**Dependence of the volume per atom of AlGaB2N4 (R3m) on pressure, with a search for a set value**

The question addressed here is at which pressure the volume per atom of AlGaB2N4 (R3m) equals 8.120 Å³ to within 0.020 Å³. Calculations with PBEsol in VASP are used to answer it. The available runs are restricted to the settings 0, 3, 6 and 9 GPa.

Starting at 0 GPa, the calculation returns 8.357 Å³. The last value was too high. Because pressure lowers the volume per atom, the search continued at 6 GPa, where the value is 8.167 Å³.

Since the last step did not go far enough, the setting is advanced to 9 GPa, which yields 8.080 Å³. The results for 6 GPa and 9 GPa enclose the target of 8.120 Å³, but both miss it by more than the tolerance, and no other setting lies between them. The best available result is 8.080 Å³, for 9 GPa. A linear estimate puts the target at about 7.6 GPa.

The following table summarises every run in the order in which it was carried out.

```
pressure (GPa)  volume per atom (Å³)
0                              8.357
6                              8.167
9                              8.080
```